Calculations with PBE in VASP locate the biaxial strain in the (001) plane at which the density of Fe2SiO4 (spinel) comes to 4.748 g/cm³, accepting a deviation of 0.020 g/cm³. We compute this quantity only at -3, -1.5, 0, +1.5 and +3 %.

We start at 0 % and obtain 4.816 g/cm³.

With the current value too high, we turn to +1.5 %, because stretching a crystal usually lowers its density. This run yields 4.740 g/cm³.

With this value inside the tolerance around the target of 4.748 g/cm³, the search concludes.

An interpolation between the calculated points reaches 4.748 g/cm³ exactly at about +1.34 %.